Finding the biaxial strain in the (010) plane that gives CoPd (Pmmn) a chosen Fermi velocity

Target: a Fermi velocity of 2.951 ×10⁵ m/s ± 0.002 ×10⁵ m/s for CoPd (Pmmn). Setting varied: biaxial strain in the (010) plane. Method: PBEsol, run in Quantum ESPRESSO 7.5. Only the settings -0.75, 0, +0.75 and +1.5 % are available for runs.

The first run, at −0.75 %, gives 3.043 ×10⁵ m/s. The value from the first run, taken at an end of the range, is too high. This leaves the settings on one side only, and +0.75 % comes next, giving 2.956 ×10⁵ m/s.

The change was in the right direction but too small, so the next run is further on, at +1.5 %. It gives 2.952 ×10⁵ m/s. The target 2.951 ×10⁵ m/s is met within the tolerance, and the search ends.